Adjustment of biaxial strain in the (0001) plane to reach the required Fermi velocity of Ru (hcp)

For Ru (hcp), the biaxial strain in the (0001) plane is varied until the Fermi velocity equals 6.95 ×10⁵ m/s within 0.02 ×10⁵ m/s. Each run is a PBEsol calculation in CP2K. Runs are available only at the following settings: -1.6, -0.8, 0, +0.8 and +1.6 %.

The search starts at -1.6 %, which gives 7.31 ×10⁵ m/s. First run at an extreme setting: value too high. Remaining settings are all on one side. Next run: 0 %, result 7.06 ×10⁵ m/s. A straight line through the last two runs reaches the target at about +0.70 %. The nearest available setting is +0.8 %, which gives 6.94 ×10⁵ m/s. This satisfies the tolerance, so no further runs are needed. Total: three runs.